### Screening films that contain silicon for a target ionisation energy

This search looks for a crystal with an ionisation energy of 6.0 eV, within 0.1 eV, among 11 films that contain silicon. Each candidate is calculated separately with PBEsol as implemented in Quantum ESPRESSO. Earlier calculations give the following values of band gap for the candidates.

```json
[
  {"candidate": "Si6SnC(11-20)", "crystal structure": "R3m", "film": "3.7 Å", "band gap (eV)": 0.184},
  {"candidate": "GaSiO3(10-11)", "crystal structure": "P-31m", "film": "10.1 Å", "band gap (eV)": 3.215},
  {"candidate": "ZrSiN2F2(010)", "crystal structure": "Fdd2", "film": "7.4 Å", "band gap (eV)": 2.718},
  {"candidate": "Si5Ge4C(11-20)", "crystal structure": "R3m", "film": "3.8 Å", "band gap (eV)": 0.575},
  {"candidate": "Al2Si2O7(001)", "crystal structure": "–", "film": "9 Å, Al at the surface", "band gap (eV)": 4.761},
  {"candidate": "MgSiN2(11-20)", "crystal structure": "R-3m", "film": "4.2 Å", "band gap (eV)": 0.449},
  {"candidate": "Y2Si3N4O3(100)", "crystal structure": "P-42_1m", "film": "3.8 Å", "band gap (eV)": 2.600},
  {"candidate": "SrCaSi(010)", "crystal structure": "Pnma", "film": "9.8 Å", "band gap (eV)": 0.325},
  {"candidate": "Si2GeN4(001)", "crystal structure": "P2_1/m", "film": "13.6 Å", "band gap (eV)": 3.119},
  {"candidate": "Si3Sn(100)", "crystal structure": "P2/m", "film": "17.1 Å, H-capped", "band gap (eV)": 0.240},
  {"candidate": "CaMgSi(010)", "crystal structure": "Pnma", "film": "8.8 Å", "band gap (eV)": 0.304}
]
```

For films that contain silicon, earlier results indicate that the ionisation energy is mostly higher where the band gap is larger. This trend is used to select the next candidate. The search begins with Si3Sn(100), which gives 4.3 eV. Since the value falls short of the target, the search moves to a larger band gap and takes Y2Si3N4O3(100) (2.600 eV). Its result is 5.0 eV. As the result lies below the target, GaSiO3(10-11) is chosen next for its larger band gap of 3.215 eV. It yields 7.0 eV. A linear estimate from the last two results puts the target near a band gap of 2.907 eV. The nearest remaining candidate is ZrSiN2F2(010) (2.718 eV), which yields 6.0 eV. The value is within the tolerance of the target, so this is the crystal that was looked for, and four runs were needed.